### Volume per atom of Ga2TeS2 (I4_1md) as a function of biaxial strain in the (110) plane

The aim here is to find the biaxial strain in the (110) plane at which Ga2TeS2 (I4_1md) has a volume per atom of 27.442 Å³, give or take 0.050 Å³. Each run uses MACE-MPA-0 in MACE 0.3.16. Runs can be done only at -0.75, 0, +0.75 and +1.5 %, and at no other settings.

At 0 %, the first result is 27.325 Å³. So far the result is too low, and stretching a crystal usually gives it more volume. That points to +0.75 %, and the run there gives 27.578 Å³. The target of 27.442 Å³ lies between what 0 % and +0.75 % give, and those two are neighbours, so no setting remains to try. Neither result is within tolerance. The best available is 0 % with 27.325 Å³, and linear interpolation suggests about +0.35 %.